**The strain along [010] under uniaxial stress that gives ScNbO4 (Cmmm) a chosen volume per atom**

The target is a volume per atom of 12.183 Å³ for ScNbO4 (Cmmm), within 0.030 Å³. The setting to vary is strain along [010] under uniaxial stress. Each run uses PBE in VASP. The settings at which a calculation may be performed are restricted to -1.5, 0, +1.5 and +3 %.

A first calculation at 0 % gives 12.133 Å³.

So far the result was too low. It is known that stretching a crystal usually gives it more volume. That pointed to +1.5 % as the next setting. The run gave 12.273 Å³. The available settings cannot reach 12.183 Å³. The target lies between the results of the neighbours 0 % and +1.5 %. Each result is outside the tolerance. The nearer one belongs to 0 %: 12.133 Å³. On a straight line, the target would be reached at about +0.5 %.